Calculations with mBEEF in VASP were used to find the biaxial strain in the (001) plane that brought the volume per atom of RuO2 (rutile) to 10.05 Å³, within 0.02 Å³. Only the settings -2.25, -1.5, -0.75 and 0 % were available for runs.

A first calculation at 0 % gave 10.37 Å³. Result too high. Because stretching a crystal usually gives it more volume, the search moved to -0.75 %, which returned 10.27 Å³. From a straight line through the last two points, the target lay at about -2.40 %. At -2.25 %, the nearest available setting, the result was 10.06 Å³. That met the target within the tolerance. The search was closed after three runs.